A formation energy of -0.200 eV/atom, within 0.040 eV/atom, is wanted from one of 13 crystals that contain niobium. Calculations with PBE+D3(BJ) in VASP test the candidates one after another.

From earlier calculations, the candidates have these mean nearest-neighbour distances:

```
candidate         mean nearest-neighbour distance (Å)
LiNbSb2O6 (P4mm)                                2.037
NbMoS4 (R3m)                                    2.431
Nb3SnS8 (R3m)                                   2.476
NbCuSe2O7 (Cmcm)                                1.819
NbNiS4 (P-6m2)                                  2.349
NbReS4 (P-3m1)                                  2.424
Ta2NbWSe2S6 (Pm)                                2.462
Nb2Pt2Se7S (Pm)                                 2.502
TaNbS4 (P-6m2)                                  2.466
NbSnTe4 (P3m1)                                  2.875
LuNbSe4 (P-6m2)                                 2.695
NbSe2 (P-6m2)                                   2.593
NbSbI (P3m1)                                    2.811
```

For crystals that contain niobium, earlier results show that a larger mean nearest-neighbour distance mostly goes with a higher formation energy. This guides the choice.

The first calculation, for Ta2NbWSe2S6, gives a formation energy of -1.011 eV/atom. The result falls short of the target, so a larger mean nearest-neighbour distance is needed. NbSnTe4 has 2.875 Å and gives -0.185 eV/atom. This crystal fits. No further candidate is needed.